## Matching a wanted interlayer binding energy within sheets that contain selenium

We want a crystal with an interlayer binding energy of 0.2622 J/m², give or take 0.0100 J/m², from a set of 10 sheets that contain selenium. Each candidate gets its own PBE+D3(BJ) calculation in GPAW. For reference, the table below gives the layer spacing of the candidates, taken from earlier calculations.

| candidate | form | layer spacing (Å) |
|---|---|---|
| GeSe2 | parallel, Se over a deeper Se | 5.96 |
| TiTeSe | turned 180°, Se over Te | 6.90 |
| NiPtSe2 | turned 180°, Se over Se | 6.33 |
| Bi2TeSe2 | parallel, Se over Se | 10.81 |
| BiSbTeSe2 | turned 180°, Se over Te | 9.81 |
| VTeSe | turned 180°, Se over a hollow | 6.29 |
| GaTlTeSe | parallel, Te over a hollow | 8.24 |
| PtSeS | turned 180°, Se over Pt | 5.23 |
| ScSbTeSe2 | turned 180°, Te over Se | 10.39 |
| TaSe2 | turned 180°, Se over Se | 6.84 |

In earlier results for sheets that contain selenium, the interlayer binding energy was mostly lower where the layer spacing was larger. This helps decide which candidate to try.

Candidate one is BiSbTeSe2, which gives 0.3898 J/m².

The last result sits above the target. Next comes Bi2TeSe2, with its larger layer spacing of 10.81 Å, and it gives 0.2168 J/m².

The linear estimate is a layer spacing of about 10.55 Å. ScSbTeSe2, whose layer spacing is 10.39 Å, comes nearest and gives 0.2682 J/m².

This is the crystal we were looking for, so the search stops here.